Sought is a crystal among 10 crystals of three elements whose effective hole mass is 0.81 mₑ (within 0.10 mₑ). Candidates are calculated one after the other with LDA, using SIESTA. All structures had been relaxed beforehand, with PBEsol. From earlier calculations, the following values of minimum direct gap are available for the candidates:

```
candidate	structure	minimum direct gap (eV)
BaCO3	Pnma	4.354
Ga2BP3	P3m1	0.928
SnSiO4	I-4m2	2.529
Zr3Ti2O10	C2/m	2.470
Sc2AlN3	C2/c	1.435
TaAgO3	R-3c	1.762
Al2CdS4	spinel	2.466
Ge4SnTe5	Cm	0.337
InAlN2	P3m1	1.093
LiNbS3	R-3	1.021
```

For crystals of three elements, earlier results indicate that the effective hole mass is mostly larger when the minimum direct gap is larger. This trend was applied when selecting candidates. First, BaCO3 is tried, giving 3.40 mₑ. The result is above the target. TaAgO3, whose minimum direct gap is smaller (1.762 eV), is calculated next, and 1.71 mₑ is obtained. Fitting a straight line to the last two results gives a minimum direct gap of about 0.382 eV. So Ge4SnTe5 is next, at 0.337 eV. Its result is 0.07 mₑ. The linear estimate from the last two results is a minimum direct gap of about 0.980 eV. The remaining candidate nearest to that is LiNbS3, at 1.021 eV, and it gave 0.80 mₑ. This crystal matches the target of 0.81 mₑ within the tolerance and is taken as the result of the search.